## Determination of the biaxial strain in the (001) plane at which InBN2 (P-4m2) attains a prescribed in-plane stress

The aim is to find the biaxial strain in the (001) plane that brings the in-plane stress of InBN2 (P-4m2) to −1.88 GPa, within 0.30 GPa. This is done by a sequence of calculations with PBE in CP2K. The settings open to calculation are restricted to -1, -0.5, +0.5 and +1 %.

At −1 %, the first run yields −3.54 GPa. Because the current result is too low and more stretching needs more tensile stress, the search proceeds to +0.5 %. The value found there is 1.66 GPa.

If the last two runs are joined by a straight line, the target is reached at about −0.52 %. The nearest setting that can be used is −0.5 %, where the value is −1.72 GPa. This value lies within the tolerance of the target, so the search is concluded after three runs.